Target: an effective electron mass of 0.42 mₑ, within 0.03 mₑ. Candidates: 14 crystals of three elements. Method: SCAN in GPAW, one candidate per run. All calculations used geometries relaxed beforehand with r2SCAN.

Values of minimum direct gap for each candidate, from earlier calculations, are listed below.

| candidate | minimum direct gap (eV) |
|---|---|
| ZnPbS2 (P-4m2) | 1.832 |
| ZnCdO2 (P3m1) | 0.327 |
| KNbO3 (R3m) | 3.740 |
| YAlO3 (cubic perovskite) | 3.989 |
| LuAlO3 (P6_3/mmc) | 4.511 |
| ZrHf2O6 (P-3m1) | 4.178 |
| AlGeP (P3m1) | 1.334 |
| Na3ScF6 (Fm-3m) | 6.518 |
| In5AsP4 (Cm) | 0.671 |
| Si3CO8 (P3m1) | 5.824 |
| SiSn3O8 (Immm) | 2.207 |
| Hf3SiO8 (Immm) | 3.306 |
| Cs2SnBr6 (Fm-3m) | 1.778 |
| Cs2GeH6 (Fm-3m) | 2.312 |

For crystals of three elements, earlier results indicate that a larger minimum direct gap mostly goes with a larger effective electron mass. The next candidate is chosen on this basis.

1. The search starts with KNbO3, which gives 0.82 mₑ.
2. The result exceeds the target. The next candidate has a smaller minimum direct gap: AlGeP (1.334 eV), which gives 0.35 mₑ.
3. A straight line through the last two results puts the target at a minimum direct gap of about 1.692 eV. Of the remaining candidates, Cs2SnBr6 comes nearest (1.778 eV), and it gives 0.42 mₑ.

The target is reached with Cs2SnBr6 (0.42 mₑ), after three runs.